### Adjustment of strain along [110] under uniaxial stress toward a set volume per atom for TaSiGe (I4mm)

This search sought the strain along [110] under uniaxial stress giving TaSiGe (I4mm) a volume per atom of 15.491 Å³, within 0.020 Å³. All runs used PBE with SIESTA 5.4.2. Runs were possible only at -2, -1, 0, +1 and +2 %.

Run 1 was made at +2 % and gave 15.934 Å³. The value so far was too high. Since stretching a crystal usually gives it more volume, the next run used +1 %, which gave 15.800 Å³. A linear estimate from the last two runs put the target near -1.3 %. The run at -1 %, the closest setting available, gave 15.559 Å³. From a straight line through the last two points, the target lay at about -1.6 %. A run at the nearest available setting, -2 %, returned 15.442 Å³. No setting met the tolerance. The target of 15.491 Å³ lay between the results for -2 % and -1 %, two neighbouring settings, but neither result came within the tolerance. The closest was -2 %, at 15.442 Å³. A linear interpolation between the two results reached the target at about -1.6 %.